The question is which of 16 crystals that contain antimony has a transverse speed of sound of 2.15 km/s, within 0.10 km/s. The transverse speed of sound is calculated for one candidate at a time with MACE-MPA-0 in MACE. Below are the candidates together with their mean atomic mass, which is known already.

| candidate | mean atomic mass (u) |
|---|---|
| SrCaSb (I4/mmm) | 83.2 |
| Al3In2SbAs4 (Cm) | 73.2 |
| GaIn4Sb5 (I-4m2) | 113.8 |
| AlGa3Sb3As (Cm) | 84.5 |
| AlGa2InSb4 (Pmm2) | 96.0 |
| Cs2AuSbI6 (P4/mmm) | 134.6 |
| Ag6SbPTe6 (R3m) | 111.8 |
| B3SbAsP (P3m1) | 43.3 |
| GaB3SbAs3 (Pmm2) | 56.1 |
| AlGaIn2Sb4 (P-4m2) | 101.7 |
| AlIn3Sb2As2 (Cmm2) | 95.6 |
| K2TaSbO6 (P4/mmm) | 47.7 |
| Ag12Sn3Sb (Pmm2) | 110.8 |
| Rb2Ca2SbAs (P4mm) | 74.6 |
| AlGaSbP (P3m1) | 62.4 |
| Cu6SbAsSe8 (Amm2) | 75.6 |

Among crystals that contain antimony, earlier results indicate that a higher mean atomic mass usually goes with a lower transverse speed of sound. That trend is used to guide the search. Starting with AlGaSbP, the calculation gives 2.76 km/s. As the result lies above the target, the search continues with SrCaSb, where the mean atomic mass is higher at 83.2 u, and obtains 2.41 km/s. A linear estimate from the last two results points to a mean atomic mass of roughly 98.7 u. The nearest remaining crystal is AlGa2InSb4 (96.0 u), and its result is 2.13 km/s. This crystal fits the requirement, so no further candidates need to be checked.